The work function of films with (111) faces and the closest match to a target

The task is to find, among 13 films with (111) faces, one with a work function of 4.96 eV within 0.05 eV. Candidates are calculated one by one with r2SCAN in the unnamed plane-wave code. The following table lists the mean nearest-neighbour distance for every candidate, taken from earlier calculations.

| candidate | crystal structure | film | mean nearest-neighbour distance (Å) |
|---|---|---|---|
| Fe2Co3Pt15(111) | – | 11 Å, Fe at the surface | 2.6858 |
| Rb2SbCl6(111) | Fm-3m | 5.8 Å | 2.7198 |
| Cu3Pt(111) | Cu3Au type | 10.8 Å | 2.5794 |
| Ta9Nb2(111) | – | 10 Å, Nb at the surface | 2.7286 |
| CoSi2(111) | fluorite | 9.2 Å | 2.2847 |
| HfRh3(111) | Cu3Au type | 9.0 Å | 2.6835 |
| Cu3Au(111) | – | 11 Å, Cu at the surface | 2.5906 |
| LiAl3(111) | Cu3Au type | 20.9 Å | 2.8033 |
| InPt3(111) | Cu3Au type | 4.6 Å | 2.7551 |
| GdPt3(111) | – | 9 Å, Gd at the surface | 2.8499 |
| Cu(111) | fcc | 10.3 Å | 2.5146 |
| GdZrPt6(111) | – | 9 Å, Zr at the surface | 2.7980 |
| YSn3(111) | Cu3Au type | 13.4 Å | 3.1415 |

Earlier results for films with (111) faces show that those with a larger mean nearest-neighbour distance mostly have a smaller work function. This guides the choice among the candidates.

The first candidate is Cu3Pt(111), with a work function of 5.06 eV. This is too high, so the next candidate has a larger mean nearest-neighbour distance: Cu3Au(111), at 2.5906 Å. It gives 4.92 eV. The result lies within the tolerance, so this crystal is the one sought. The search took two runs.